At which biaxial strain in the (001) plane does the volume per atom of ZrHf3O8 (P-42m) come to 10.71 Å³, within 0.03 Å³? We answer this with PBEsol calculations in VASP 6.6.1. We can run the calculation at -1, 0, +1 and +2 %, and at no other setting.

The search begins at 0 %. This gives 10.87 Å³.

The value so far is too high. We know that stretching a crystal usually gives it more volume. The next setting is therefore -1 %. It gives 10.70 Å³.

This is within the tolerance. The search ends.